Finding the biaxial strain in the (0001) plane that gives GaAlN2 (P3m1) a wanted minimum direct gap

The task: find the biaxial strain in the (0001) plane at which GaAlN2 (P3m1) has a minimum direct gap of 4.10 eV, to within 0.01 eV. Each run is an HSE06 calculation in PySCF. All structures had first been relaxed with a separate method, PBEsol. Only the settings -1, -0.5, 0, +0.5 and +1 % are available for runs.

Start with −0.5 %: the result is 4.16 eV.

The value is too high. With only one run we cannot yet tell which direction lowers it, so a second run follows at 0 %: 4.13 eV.

A straight line through the last two runs reaches the target at about +0.50 %. The nearest available setting is +0.5 %, which gives 4.09 eV.

This is within the tolerance, so the search stops here.

The runs described above appear below in the same order as they were made.

```
strain (%)  minimum direct gap (eV)
−0.5                           4.16
0                              4.13
0.5                            4.09
```